This section determines, by PBE calculations in VASP 6.6.1, the biaxial strain in the (0001) plane for which the density of MgZn7S8 (P3m1) is 3.578 g/cm³, within 0.007 g/cm³. Calculations can be carried out only at the following settings: 0, +1, +2 and +3 %.

Starting at 0 %, the calculation gives 3.729 g/cm³.

At this stage the result was too high. It is known that stretching a crystal usually lowers its density. Accordingly, the search moved to +2 %, where the calculated value was 3.628 g/cm³.

A linear estimate from the last two runs places the target near +3.0 %. The closest available setting is +3 %, which gives 3.580 g/cm³.

This meets the target: at +3 % the value is 3.580 g/cm³, after three runs.

A complete list of the runs, in the order in which they were made, is given in the table below.

| strain (%) | density (g/cm³) |
|---|---|
| 0 | 3.729 |
| 2 | 3.628 |
| 3 | 3.580 |